Candidates are drawn from 10 crystals with the zinc-blende structure, and for each in turn the minimum direct gap is calculated with LAK in VASP 6.6.1. The aim is a value of 2.88 eV, within 0.20 eV. Structural relaxation had been carried out earlier with r2SCAN.

The candidates and their known mean atomic masses are listed here.

| candidate | mean atomic mass (u) |
|---|---|
| SiC | 20.05 |
| GaP | 50.35 |
| InAs | 94.87 |
| ZnS | 48.72 |
| ZnTe | 96.49 |
| BAs | 42.87 |
| GaAs | 72.32 |
| InSb | 118.29 |
| MgO | 20.15 |
| AlN | 20.49 |

For crystals with the zinc-blende structure, earlier calculations indicate that the minimum direct gap is mostly smaller where the mean atomic mass is higher. The selection of candidates follows this trend.

The search begins with BAs, which gives 3.63 eV.

With the result above the target, ZnS follows, having a mean atomic mass of 48.72 u, which is higher. Its result is 3.21 eV.

The result exceeds the target. The next candidate is therefore GaP, whose mean atomic mass is higher at 50.35 u, and it yields 2.94 eV.

This crystal meets the target within the tolerance and is the one sought, found after three runs.